The task is to find the share of In replaced by Sc at which the lattice parameter a of In2O3 (R-3c) reaches 5.5759 Å, within 0.0100 Å. PBE calculations in the unnamed plane-wave code provide the answer. The available runs cover 0, 25, 50, 75 and 100 % and no settings in between.

The search begins at 50 %, which gives 5.4586 Å. That is too low, and one run does not show which way to go, so the second run uses 100 %. It gives 5.3611 Å.

The direction is wrong. A run on the other side, at 25 %, yields 5.5166 Å. The last step goes the right way but not far enough, so the next run moves on to 0 %. It gives 5.5753 Å. That result meets the tolerance, and the search ends after four runs.